We want to find the biaxial strain in the (001) plane at which ZrHf3O8 (Amm2) has a minimum direct gap of 4.51 eV, within 0.02 eV. The runs are done with PBE, using VASP 6.6.1. The calculations are limited to a fixed set of settings, namely -0.75, 0, +0.75 and +1.5 %, and no values in between are available.

At +0.75 %, the starting point, the result is 4.37 eV.

The result lies below the target, and one run alone does not tell us the direction. At -0.75 % we get 4.52 eV.

This result is within the tolerance, so the search is finished.

For exactly 4.51 eV, interpolation between the runs gives a setting of about -0.650 %.